Which of 13 crystals of four elements has a maximum zone-centre phonon frequency without LO shift of 748.2 cm⁻¹, within 20.0 cm⁻¹? We calculate the maximum zone-centre phonon frequency without LO shift one candidate at a time with PBEsol in the unnamed plane-wave code.

The candidates and their bulk moduli, known from earlier calculations, appear in the table.

| candidate | structure | bulk modulus (GPa) |
|---|---|---|
| SrCu2SiS4 | I-42m | 66 |
| AlGaBiAs | P3m1 | 52 |
| Ba3Hf2SnO9 | P4/mmm | 164 |
| TiNbCN | I4_1md | 302 |
| Ga2In4As3N3 | P3m1 | 82 |
| BaSrPCl | P4/mmm | 40 |
| Sc2GaIn2N5 | C2/m | 197 |
| Be2InCuS4 | I-42m | 87 |
| MgCdHg3Se5 | Imm2 | 50 |
| CoPtSiGe | Pmn2_1 | 186 |
| AlGaInN3 | Cm | 172 |
| PdPtSiGe | Pmn2_1 | 166 |
| VWCN | R3m | 300 |

Among crystals of four elements, a higher bulk modulus mostly goes with a higher maximum zone-centre phonon frequency without LO shift, according to earlier results. The search uses this to pick candidates.

The search begins with AlGaInN3. Its maximum zone-centre phonon frequency without LO shift is 689.9 cm⁻¹.

Too low. We therefore turn to Sc2GaIn2N5, whose bulk modulus is higher at 197 GPa, and obtain 599.0 cm⁻¹.

This time the rule of thumb fails: Sc2GaIn2N5 moves the result away from the target. We keep in mind that bulk modulus is not all that counts and go on. To bring the value up, we take VWCN, a crystal with a higher bulk modulus of 300 GPa. The result is 751.2 cm⁻¹.

This is the crystal in question, and the search ends after three runs.